Finding a target band gap among crystals of space group R-3m that contain nitrogen

Among 16 crystals of space group R-3m that contain nitrogen, one with a band gap of 3.994 eV, within 0.100 eV, is sought. Calculations use LDA in GPAW 26.7.0, for one candidate at a time. All structures were first relaxed with PBEsol. The calculations here used those structures.

We already know the mean atomic mass of every candidate. The values are listed here.

```
candidate  mean atomic mass (u)
Mg2NCl                       25
AlMoN2                       38
MgCN2                        16
KN3                          20
ZnSiN2                       30
GaN                          42
AlWN2                        60
GaInN2                       53
Ca2N                         31
Sc3In2N5                     43
MgGeN2                       31
Zr3Sn3N8                     53
ZnGeN2                       42
HfSi5N8                      31
ZrSi5N8                      25
Si5SnN8                      27
```

For crystals of space group R-3m that contain nitrogen, a higher mean atomic mass mostly goes with a smaller band gap. The search uses this trend to pick candidates.

For ZnSiN2, the first candidate, the band gap is 2.154 eV.

The result is too low. We turn to a lower mean atomic mass and choose KN3 (20 u). It yields 4.012 eV.

The crystal matches the target within the tolerance. The search ends.